# Target band gap in crystals of three elements

The question is which of 9 crystals of three elements has a band gap of 2.413 eV, within 0.080 eV. The band gap is calculated with TPSSh in VASP 6.6.1, one candidate after the other. Candidates and their known mean atomic mass:

| candidate | mean atomic mass (u) |
|---|---|
| SiC2N4 (Pn-3m) | 15 |
| KNbO3 (P4mm) | 36 |
| GaAgTe2 (I-42d) | 108 |
| NaNbO3 (P4mm) | 33 |
| CsNbO3 (P4mm) | 55 |
| GaAgO2 (R-3m) | 52 |
| NaGaTe2 (I-42d) | 87 |
| GeSnS4 (I-4) | 53 |
| ZnHgSe2 (Cm) | 106 |

The choice follows a trend seen in earlier results for crystals of three elements. When the mean atomic mass is higher, the band gap is mostly smaller.

The first candidate is NaNbO3. Its band gap comes out as 2.598 eV.

The result is above the target. Next is GaAgO2, whose mean atomic mass is higher, at 52 u. It gives 1.478 eV.

A linear estimate from the last two results gives a mean atomic mass of about 36 u. The closest remaining candidate is KNbO3, at 36 u. The result is 2.427 eV.

This crystal meets the target of 2.413 eV. The search ends here.